A target formation energy among crystals of space group P-3m1

The goal is to find, among 11 crystals of space group P-3m1, a crystal with a formation energy of -0.7725 eV/atom. A deviation of 0.0900 eV/atom is accepted. The formation energy of each candidate is computed separately with SCAN in VASP 6.6.1. For every candidate, the mean atomic mass is known in advance. It is listed below.

\begin{tabular}{lr}
\hline
candidate & mean atomic mass (u) \\
\hline
Nb4W5 & 143.42 \\
Ag2PtF6 & 58.31 \\
Ti2MoN3 & 38.95 \\
Sr2CaTe3 & 99.69 \\
Au3Pd4Sn2 & 139.33 \\
CsInMo2O8 & 47.30 \\
In4Au3Sn2 & 143.07 \\
TiTaC & 80.28 \\
CsAu3S2 & 131.32 \\
BaHfAs2O8 & 49.47 \\
Ir3Si2 & 126.57 \\
\hline
\end{tabular}

Earlier results for crystals of space group P-3m1 show that those with a higher mean atomic mass mostly have a higher formation energy. This trend guides the choice of candidates. The search begins with CsAu3S2, which gives a formation energy of -0.6146 eV/atom. The result exceeds the target. So we choose Ir3Si2, whose mean atomic mass is lower at 126.57 u. Its result is -0.7266 eV/atom. This is the crystal that was looked for. No further candidates need to be checked.